# Biaxial strain in the (110) plane needed for Ba2TiSnO6 (P4/mmm) to reach a target volume per atom

At which biaxial strain in the (110) plane does the volume per atom of Ba2TiSnO6 (P4/mmm) come to 13.11 Å³, within 0.02 Å³? PBEsol calculations in VASP 6.6.1 were used to find out. No runs could be made outside the settings -1, -0.5, 0, +0.5 and +1 %.

At 0 %, the initial run yielded 13.29 Å³. Because stretching a crystal usually gives it more volume, and because the value so far was too high, the search continued with -0.5 %. This run gave 13.20 Å³.

A straight-line estimate through the last two results gave roughly -1.00 %. Rounded to the nearest available setting, -1 %, this yielded 13.11 Å³. The tolerance was met, and the search ended here.

All runs from the steps above were collected in the table below, earliest first.

```json
[
  {"strain (%)": 0, "volume per atom (Å³)": 13.29},
  {"strain (%)": -0.5, "volume per atom (Å³)": 13.20},
  {"strain (%)": -1, "volume per atom (Å³)": 13.11}
]
```